Maximum zone-centre phonon frequency without LO shift across crystals that contain tantalum: finding a suitable candidate

Using MACE-MPA-0 in MACE 0.3.16, we calculate the maximum zone-centre phonon frequency without LO shift of 11 crystals that contain tantalum one by one until we find a value within 30.0 cm⁻¹ of 954.0 cm⁻¹. Earlier calculations give the following values of volume per atom for the candidates:

| candidate | volume per atom (Å³) |
|---|---|
| Na2TaNbO6 (P4/mmm) | 12.755 |
| HfTaNb2C3 (R3m) | 12.870 |
| TaNbO4 (Pmmm) | 12.137 |
| HfTa2NbC4 (R3m) | 11.513 |
| ScTaZnRe (F-43m) | 16.364 |
| TaMo3 (Pm-3n) | 16.556 |
| TaAl3O7 (C222_1) | 10.396 |
| TaSbO (P2_1/c) | 18.158 |
| Ta2W2Si7Ge (Pm) | 14.133 |
| TaNb3C4 (Pmmm) | 11.370 |
| TaNiSi2 (Pmn2_1) | 13.054 |

Earlier results for crystals that contain tantalum show that those with a larger volume per atom mostly have a lower maximum zone-centre phonon frequency without LO shift. We use this to guide the choice of the next candidate. Run 1: Na2TaNbO6, giving 882.6 cm⁻¹. To bring the value up toward the target, we try a smaller volume per atom. TaNbO4, at 12.137 Å³, gives 624.1 cm⁻¹. With TaNbO4, the value moved further from the target, which the rule of thumb did not predict. Volume per atom alone is not enough, so we keep searching. To bring the value up toward the target, we try a smaller volume per atom. TaAl3O7, at 10.396 Å³, gives 971.6 cm⁻¹. That meets the requirement, and this crystal is the one the search was after. The search took three runs.